Search among crystals that contain gallium for a given longitudinal speed of sound

Target: a longitudinal speed of sound of 4.005 km/s within 0.060 km/s. Candidates: 11 crystals that contain gallium. Calculations: PET-MAD-S 1.6+D3(BJ), UPET, one at a time. Earlier calculations give the following values of volume per atom for the candidates.

\begin{tabular}{lrr}
\hline
candidate & structure & volume per atom (Å³) \\
\hline
Al4GaSb5 & R3m & 29.0 \\
Ga2HgS4 & Aem2 & 22.3 \\
AlGaIn2P4 & Pmm2 & 22.6 \\
Ga3SbAsP & Imm2 & 23.4 \\
Ga4InAs5 & I-4 & 23.5 \\
Al5GaN6 & P31m & 10.5 \\
Ga2CdS4 & spinel & 19.9 \\
AlGaIn6Sb6P2 & Imm2 & 30.5 \\
Ga3As2P & P3m1 & 21.6 \\
Al2Ga3InSb6 & Cm & 29.6 \\
Ga6Cu2As3PTe4 & Fmm2 & 24.3 \\
\hline
\end{tabular}

In earlier results for crystals that contain gallium, the longitudinal speed of sound is mostly lower where the volume per atom is larger. This is used to select among the candidates.

The first candidate is Ga3SbAsP. Its longitudinal speed of sound: 4.787 km/s. Above the target, so the choice moves to a larger volume per atom. Ga6Cu2As3PTe4 (24.3 Å³) gives 4.316 km/s. Since the last result is too high, the next candidate has a larger volume per atom: Al4GaSb5, at 29.0 Å³, giving 4.413 km/s. With Al4GaSb5, the result moved away from the target. The rule of thumb fails here, so volume per atom is not the only factor. The search continues. Since the last result is too high, the next candidate has a larger volume per atom: AlGaIn6Sb6P2, at 30.5 Å³, giving 3.885 km/s. The last two results, joined by a straight line, place the target near a volume per atom of 30.2 Å³. Al2Ga3InSb6, with 29.6 Å³, comes nearest and gives 4.029 km/s. The result matches the target 4.005 km/s, so this is the crystal looked for. The search stops after five runs.